The question is at which strain along [0001] under uniaxial stress the Drude plasma energy of CuPt (R-3m) equals 7.21 eV, to within 0.01 eV. It is answered by PBEsol calculations carried out in Quantum ESPRESSO. Runs are available only at the following settings: 0, +1.5, +3 and +4.5 %.

The initial calculation at +1.5 % yields 7.16 eV. This is below the target. One run does not show in which direction to move, so a second run is made at 0 %. It gives 7.09 eV. A straight line through the last two runs reaches the target at about +2.6 %. The nearest available setting is +3 %, which gives 7.21 eV. This value lies within the tolerance around the target of 7.21 eV, so the search stops here.